This search targets a lattice parameter c of 10.506 Å (within 0.030 Å) for Mg2ScPO2 (I4/mmm) by varying the pressure. All runs use r2SCAN in VASP. Calculations were feasible at 0, 4, 8 and 16 GPa and at no other setting.

I begin at 0 GPa, where I find 11.033 Å. At this point my result was too high. It is known that pressure usually shortens the lattice parameters, so the next setting I chose was 8 GPa, and it yielded 10.738 Å.

Following a straight line through the last two runs, the target should lie near 14.3 GPa. The nearest available setting, 16 GPa, gives 10.510 Å. This matches the target of 10.506 Å within the tolerance, so I stopped the search after three runs.